Target for CdS (wurtzite): a volume per atom of 25.6 Å³, within 0.1 Å³. I vary the biaxial strain in the (10-10) plane and calculate each setting with Stillinger-Weber in LAMMPS. My calculations are restricted to -2, -1, 0, +1 and +2 %, so the answer has to come from those runs.

At 0 % the first run gives 24.8 Å³. The value so far is too low. Since stretching a crystal usually gives it more volume, I moved to +1 %, which gives 25.2 Å³. Drawing a straight line through the last two results, I expect the target near +2.0 %. I run the closest setting, +2 %, and get 25.6 Å³. That is inside the tolerance, and I need no further runs.